Which pressure brings the band gap of Mg2GeSnO6 (R3) to 3.31 eV within 0.02 eV? WC runs in Quantum ESPRESSO 7.5 decide it. Before these runs, each structure was relaxed with PBEsol. The settings are limited to 0, 2, 4 and 8 GPa.

Run 1, at 0 GPa, gives 3.15 eV. Since the first run already sat at an end of the range and came out too low, the search can only move the other way. 4 GPa gives 3.31 eV. 4 GPa meets the target: 3.31 eV, against 3.31 eV, after two runs.